# Searching among crystals of space group Pm-3m for a prescribed density

Among 14 crystals of space group Pm-3m, a crystal with a density of 7.9 g/cm³ within 0.2 g/cm³ is sought. The candidates are calculated one after another with PET-MAD-S 1.6 in UPET 0.3.1.

For all candidates the mean atomic mass is available beforehand, as given below.

```json
[
  {"candidate": "ScAl3N4", "mean atomic mass (u)": 23},
  {"candidate": "Sn4TeSe3", "mean atomic mass (u)": 105},
  {"candidate": "Pb4Te3Se", "mean atomic mass (u)": 161},
  {"candidate": "ZrTi3N4", "mean atomic mass (u)": 36},
  {"candidate": "Ge4SeS3", "mean atomic mass (u)": 58},
  {"candidate": "BaSr3F8", "mean atomic mass (u)": 46},
  {"candidate": "YB6", "mean atomic mass (u)": 22},
  {"candidate": "Na3ClO", "mean atomic mass (u)": 24},
  {"candidate": "La3AlN", "mean atomic mass (u)": 92},
  {"candidate": "La3ScN", "mean atomic mass (u)": 95},
  {"candidate": "Ge", "mean atomic mass (u)": 73},
  {"candidate": "Pb4SeS3", "mean atomic mass (u)": 125},
  {"candidate": "Pb4TeS3", "mean atomic mass (u)": 132},
  {"candidate": "Sn4SeS3", "mean atomic mass (u)": 81}
]
```

Among crystals of space group Pm-3m, a higher mean atomic mass has been found in earlier results to go mostly with a higher density, and the selection was guided accordingly. The first crystal examined is Pb4SeS3, and its density is 7.6 g/cm³. The result lies below the target. Accordingly, Pb4TeS3, whose mean atomic mass of 132 u is higher, is calculated next and gives 7.5 g/cm³. The rule of thumb is not borne out by Pb4TeS3, whose result lies further from the target. Factors other than the mean atomic mass are evidently involved, and further candidates are calculated. To raise the result, a crystal with a higher mean atomic mass is selected: Pb4Te3Se (161 u). Its calculation yields 7.9 g/cm³. This crystal is therefore the one that was sought, and the search was concluded after three runs.